At which share of Si replaced by Sn does the heat capacity at 300 K of SiC (zinc blende) come to 13.52 J/(K·mol of atoms), within 0.20 J/(K·mol of atoms)? We answered this with PBEsol calculations in VASP 6.6.1. Only 0, 25, 50, 75 and 100 % are available as settings for the runs.

A first calculation at 100 % yields 18.52 J/(K·mol of atoms). Since the first run used an extreme setting and came out too high, the search could only continue in one direction. 50 % was next and gave 16.35 J/(K·mol of atoms). The target was not yet reached, so we went on to 25 %. It gives 15.09 J/(K·mol of atoms). We went further in the same direction, to 0 %. This gives 13.65 J/(K·mol of atoms). The result is close enough to 13.52 J/(K·mol of atoms), so no further runs were needed.

We list the runs in the table below. They appear in the order in which they were made.

| share replaced (%) | isobaric heat capacity at 300 K (J/(K·mol of atoms)) |
|---|---|
| 100 | 18.52 |
| 50 | 16.35 |
| 25 | 15.09 |
| 0 | 13.65 |